**Searching over biaxial strain in the (0001) plane for a target mean nearest-neighbour distance in AlB2PN2 (P3m1)**

I looked for the biaxial strain in the (0001) plane at which AlB2PN2 (P3m1) has a mean nearest-neighbour distance of 1.6489 Å, allowing 0.0005 Å either way, and used r2SCAN in VASP 6.6.1 for every run. The available settings are -1.5, -0.75, 0, +0.75 and +1.5 %. No runs are possible between or beyond these values.

My first run was at 0 %. It gave 1.6542 Å. The value so far is too high. Since stretching a crystal usually moves its atoms apart, I moved to −0.75 %, which gave 1.6518 Å.

Following a straight line through the last two runs leads to about −1.66 %. The nearest available setting, −1.5 %, gave 1.6489 Å. Since this lies within the tolerance, no further runs were needed. The search took three runs in total.

The table below lists every run described above, in the order in which I made them.

```
strain (%),mean nearest-neighbour distance (Å)
0,1.6542
-0.75,1.6518
-1.5,1.6489
```